## Screening of crystals of space group P-6m2 for a target Debye temperature

The task is to find which of 10 crystals of space group P-6m2 has a Debye temperature of 194.9 K, within 10.0 K. Single-candidate runs with MACE-MPA-0+D3(BJ) in MACE are used.

The mean atomic mass of each candidate is already known:

| candidate | mean atomic mass (u) |
|---|---|
| Lu2ScAlO6 | 51.8 |
| AlGaIn2S6 | 51.9 |
| Sc5GaN6 | 31.5 |
| Y4As2Se3 | 82.5 |
| Lu2ScGaO6 | 56.1 |
| Lu2YGaO6 | 60.5 |
| AlGaIn2O6 | 42.2 |
| Ga2InCuO4 | 47.7 |
| AlGaIn2Se6 | 80.0 |
| NaLiS2 | 23.5 |

The selection uses a trend seen in earlier results for crystals of space group P-6m2: a higher mean atomic mass mostly comes with a lower Debye temperature.

Run 1: AlGaIn2O6, Debye temperature 529.3 K. The value is above the target. The next candidate, AlGaIn2Se6, has a higher mean atomic mass (80.0 u) and gives 195.0 K. This is within the tolerance of the target, so this crystal is the one sought.